# Locating a prescribed bulk modulus within a set of crystals that contain iodine

The question is which of 12 crystals that contain iodine has a bulk modulus of 49.32 GPa, to within 2.00 GPa. Candidates are calculated one after the other with PET-MAD-S 1.6 in UPET. The starting point is the formation energy of each candidate, taken from earlier calculations. The table lists them.

```
candidate	structure	formation energy (eV/atom)
Tl2IBr	P4/mmm	-0.9769
NaInICl	P4/mmm	-1.2068
Cs4SnPb3I12	I4/m	-1.3089
KTlI2	P-3m1	-1.3487
Bi4SeS3I4	Pm	-0.5830
Cu4IBr3	P-43m	-0.3914
TlPbI3	cubic perovskite	-0.7593
Au4IN	I-4m2	0.5552
In4AgAu3I4N4	C2	0.0974
TlPbI3	Pnma	-0.9189
CsTlIBr	P4/mmm	-1.4431
CsSnI2Br	P4/mmm	-1.2940
```

For crystals that contain iodine, those with a higher formation energy have mostly shown a higher bulk modulus in earlier results. The choice of the next candidate follows this pattern. The search starts with Cs4SnPb3I12, which gives 15.89 GPa. The result is below the target. Moving to a higher formation energy leads to Cu4IBr3, whose formation energy is -0.3914 eV/atom. The calculation gives 50.54 GPa. This crystal meets the target of 49.32 GPa within the tolerance. Two runs were needed in total.